Here we search for one setting. What biaxial strain in the (0001) plane brings the mean nearest-neighbour distance of TaWTe2Se2 (P3m1) to 2.651 Å? We accept any result within 0.001 Å. The runs use VASP 6.6.1 with rev-vdW-DF2. Runs are possible at 0, +1, +2 and +3 %, and at no other setting.

Our starting point is 0 %. There the value is 2.644 Å.

Physics tells us that stretching a crystal usually moves its atoms apart. The value is too low, so we step to +2 %. The result is 2.658 Å.

A linear estimate gives about +1.0 %. We pick +1 %, the closest available setting. The run gives 2.651 Å.

This is close enough to the target of 2.651 Å. We stop here.